### Screening films that contain gallium by minimum direct gap

Here the search runs over crystals, not settings: 11 films that contain gallium, each calculated in turn with PBEsol in VASP, until one has a minimum direct gap of 1.60 eV within 0.05 eV.

Earlier calculations give the mean nearest-neighbour distance of each candidate:

```
candidate,crystal structure,film,mean nearest-neighbour distance (Å)
Ga3AsP2(010),Imm2,11.7 Å,2.36
Ga3InAs2P2(010),Cm,8.0 Å,2.39
Al2GaP2N(100),Imm2,5.4 Å,2.12
GaTlAsP(11-20),R3m,6.2 Å,2.42
Ga5As3P2(110),–,"10 Å, P at the surface",2.40
Ga3AsPN(010),Cm,7.3 Å,2.07
GaInP2(110),I-42d,6.0 Å,2.38
GaBP2(11-20),P3m1,3.5 Å,1.97
GaN(110),zinc blende,7.9 Å,1.90
Al2GaN3(11-20),P-3m1,8.7 Å,1.95
Li2AlGaO4(010),C2/m,4.3 Å,1.87
```

Earlier results show a rule for films that contain gallium: if the mean nearest-neighbour distance is larger, the minimum direct gap is mostly smaller. The choice follows this rule.

We start with Ga5As3P2(110). Its minimum direct gap comes out as 1.07 eV.

Too low. We pick a crystal with a smaller mean nearest-neighbour distance, Ga3AsPN(010) (2.07 Å), and get 1.57 eV.

That matches 1.60 eV closely enough, and we have found our crystal.